For CrPtTe4 (P2/m), the pressure is sought at which the lattice parameter a comes to 5.59 Å (within 0.01 Å). Calculations with rev-vdW-DF2 in VASP 6.6.1 were used for this. It should be kept in mind that calculations are possible at 0, 2, 4 and 8 GPa and at no other settings.

Starting at 2 GPa, the result is 5.47 Å. The value so far is too low. Since pressure usually shortens the lattice parameters, the next run uses 0 GPa, which gives 5.58 Å. The target of 5.59 Å is thus met within tolerance, and the search stops here.